# Biaxial strain in the (110) plane as a means of setting the mean nearest-neighbour distance of AlCuS2 (I-42d)

This page records a search for the biaxial strain in the (110) plane that brings the mean nearest-neighbour distance of AlCuS2 (I-42d) to 2.263 Å (tolerance 0.002 Å), using HSE06 as implemented in the unnamed code. The available settings are limited to -3, -1.5, 0, +1.5 and +3 %.

The first run, at 0 %, gives 2.280 Å. The result up to this point is too high. Given that stretching a crystal usually moves its atoms apart, the setting −3 % is taken next, and it gives 2.249 Å. A straight line through the last two runs reaches the target at about −1.6 %. The nearest available setting, −1.5 %, gives 2.264 Å. As this lies within the tolerance around the target value, 2.263 Å, the search stops here after three runs.

The table below lists each run described above, in the sequence in which it was performed.

```
strain (%)  mean nearest-neighbour distance (Å)
0                                         2.280
−3                                        2.249
−1.5                                      2.264
```